**Locating a crystal with a specified shear modulus among crystals that contain arsenic**

This workflow searches 10 crystals that contain arsenic for a shear modulus of 49.27 GPa, accepting results within 0.80 GPa. Each candidate is calculated in turn with LDA in Quantum ESPRESSO. Each candidate's volume per atom has already been calculated. The values are summarised in the table below.

| candidate | volume per atom (Å³) |
|---|---|
| Al4AsP3 (R3m) | 20.600 |
| In3As2P (I-4m2) | 26.466 |
| Al2InAs3 (I-4m2) | 23.916 |
| AlIn2As3 (P-3m1) | 20.585 |
| NbAs (I4_1md) | 16.901 |
| La4Sb3As (Pm-3m) | 31.614 |
| Al3AsP2 (P3m1) | 20.789 |
| Al2AsP (R-3m) | 16.712 |
| Ba2AsCl (R-3m) | 33.691 |
| Al3As2P (I-4m2) | 21.567 |

The search draws on a trend seen in earlier results for crystals that contain arsenic, where a larger volume per atom mostly comes with a lower shear modulus.

The first candidate is Al2InAs3, with a calculated shear modulus of 36.07 GPa. The last result is short of the target, so the search moves to AlIn2As3, which has a smaller volume per atom (20.585 Å³). It returns 29.28 GPa. The rule of thumb fails for AlIn2As3, whose result lies further from the target. The volume per atom alone does not decide the outcome, and the search carries on. As the value falls short of the target, a crystal with a smaller volume per atom is chosen next. This is Al2AsP, at 16.712 Å³, and the result is 49.63 GPa. This is the crystal the search was looking for, so it ends here.